Among 11 crystals that contain oxygen, one with a maximum zone-centre phonon frequency without LO shift of 662 cm⁻¹ is sought. The tolerance is 9 cm⁻¹. Candidates are calculated one after the other with PBEsol+D3(BJ) in the unnamed plane-wave code.

Earlier calculations supply the mean nearest-neighbour distance. The table gives it for every candidate.

```json
[
  {"candidate": "SO2 (Aea2)", "mean nearest-neighbour distance (Å)": 1.453},
  {"candidate": "InGaZnO4 (R3m)", "mean nearest-neighbour distance (Å)": 1.972},
  {"candidate": "Mg2SnO4 (spinel)", "mean nearest-neighbour distance (Å)": 1.994},
  {"candidate": "TiO2 (I4_1/amd)", "mean nearest-neighbour distance (Å)": 1.921},
  {"candidate": "Mg2TiO4 (spinel)", "mean nearest-neighbour distance (Å)": 1.896},
  {"candidate": "ZnAlGaO4 (R3m)", "mean nearest-neighbour distance (Å)": 1.914},
  {"candidate": "AlCuO2 (P6_3/mmc)", "mean nearest-neighbour distance (Å)": 1.855},
  {"candidate": "Mg2ZnO3 (P-3m1)", "mean nearest-neighbour distance (Å)": 2.089},
  {"candidate": "Mg2SiO4 (spinel)", "mean nearest-neighbour distance (Å)": 1.775},
  {"candidate": "Mg2SiSnO6 (R3)", "mean nearest-neighbour distance (Å)": 1.872},
  {"candidate": "ScZnGaO4 (R3m)", "mean nearest-neighbour distance (Å)": 1.951}
]
```

Among crystals that contain oxygen, a larger mean nearest-neighbour distance mostly goes with a lower maximum zone-centre phonon frequency without LO shift. Earlier results show this. The choice of candidate follows from it.

The search starts with Mg2ZnO3. The result is 628 cm⁻¹. The value falls short. A smaller mean nearest-neighbour distance should help. InGaZnO4 has 1.972 Å and gives 641 cm⁻¹. A linear estimate from the last two results points to a mean nearest-neighbour distance near 1.783 Å. The closest candidate left is Mg2SiO4, with 1.775 Å. Its result is 825 cm⁻¹. Drawn straight through the last two results, the line meets the target near 1.950 Å in mean nearest-neighbour distance. ScZnGaO4 comes nearest of the rest, at 1.951 Å. The value is 662 cm⁻¹. That is the crystal looked for. No further candidates are needed.